Goal: a band gap of 8.12 eV (within 0.04 eV) for AlPO4 (P3_221), to be reached by adjusting the pressure. All runs used HSE06 in VASP 6.6.1. Before these runs, the structures had been relaxed using PBE. Settings available for the runs: 0, 5, 10, 15 and 20 GPa. Nothing in between could be run.

The series began at 5 GPa, with a result of 7.75 eV.

Too low. With only one point the direction was not known, so a second run followed at 10 GPa, giving 7.97 eV.

A straight line through the last two runs reached the target at about 13.4 GPa. The nearest available setting was 15 GPa, which gave 8.10 eV.

The search ended here, since the result was inside the tolerance. Total: three runs.